The question here is at which pressure the minimum direct gap of Al4InSb5 (R3m) reaches 1.26 eV, within 0.01 eV. Calculations with r2SCAN+rVV10 in VASP 6.6.1 answer it. One thing to be aware of is that the setting cannot be varied freely. Runs are possible at 0, 1, 2 and 3 GPa and at no other values.

A first run at 3 GPa gives 1.29 eV. Starting at an extreme setting has a useful consequence here: the value was too high, so every remaining candidate lies on the same side. The next run used 1 GPa and returned 1.23 eV. The last two points, joined by a straight line, hit the target at about 2.0 GPa. The nearest setting to that is 2 GPa, which comes out at 1.26 eV. That is within the tolerance, so the search stops here.